## Finding the pressure that gives MoSeS (P-6m2) a chosen band gap

This search concerns MoSeS (P-6m2). We want its band gap to come to 0.959 eV, within 0.010 eV, by choosing the pressure. Each setting is calculated with G0W0@PBE in VASP. The structures used here come from an earlier relaxation with PBE+D3(BJ). Only a fixed set of settings is available. These are 0, 1, 2 and 3 GPa.

A first run at 0 GPa gives 1.062 eV. The first run sits at one end of the available settings. Its value is too high. Settings on one side remain to be tried. Next comes 1 GPa, with a result of 0.983 eV.

The step went in the right direction. It was not large enough. At 2 GPa we get 0.921 eV. The settings 1 GPa and 2 GPa are neighbours. The target of 0.959 eV lies between their results. Neither result is within the tolerance. The closer one is 1 GPa, with 0.983 eV. A straight line between the two results reaches 0.959 eV at about 1.4 GPa.